At which biaxial strain in the (001) plane does the density of CsRb5Au2Ge8 (Pmm2) reach 5.08 g/cm³, within 0.01 g/cm³? We answer this with calculations using SevenNet-l3i5+D3(BJ) in SevenNet 0.13.0. The available settings are -2.4, -1.6, -0.8 and 0 %. Values between them cannot be run.

The first run, at 0 %, gives 4.90 g/cm³. The next run uses −1.6 % and gives 5.02 g/cm³. This choice follows from two facts: the value so far is too low, and stretching a crystal usually lowers its density.

A straight line through the last two runs reaches the target at about −2.40 %. The nearest available setting is −2.4 %, and it gives 5.08 g/cm³. The value is close enough to the target of 5.08 g/cm³, so no further run is needed.